This brief records a search among 11 crystals that contain molybdenum for a formation energy of -1.181 eV/atom (tolerance 0.040 eV/atom). Each candidate is calculated in turn with CP2K at the optB88-vdW level. The mean atomic mass of each candidate is already known and is listed below.

```
candidate	structure	mean atomic mass (u)
TaMoCN	P3m1	75.73
WMoTe2Se2	P3m1	115.49
Mo2TeSe3	P3m1	92.74
TaMo3S8	P-6m2	60.44
ReMoSe4	Cm	99.67
Ta3Mo2	R-3m	146.95
MoSnS4	Cm	57.15
NbMo	CsCl type	94.43
NbMoSe2S2	Pm	68.49
TiWMo2S8	Pmm2	56.67
TaNbWMoSe8	Pmm2	98.78
```

Among crystals that contain molybdenum, a higher mean atomic mass has in earlier results mostly gone together with a higher formation energy. The search makes use of this tendency.

1. The first result, for WMoTe2Se2, is -0.302 eV/atom.
2. The result is too high, so a crystal with a lower mean atomic mass is taken next: TiWMo2S8, with a mean atomic mass of 56.67 u. It gives -1.157 eV/atom.

Since the value is sufficiently close to the target of -1.181 eV/atom, this is the crystal that was being looked for. The search required two runs.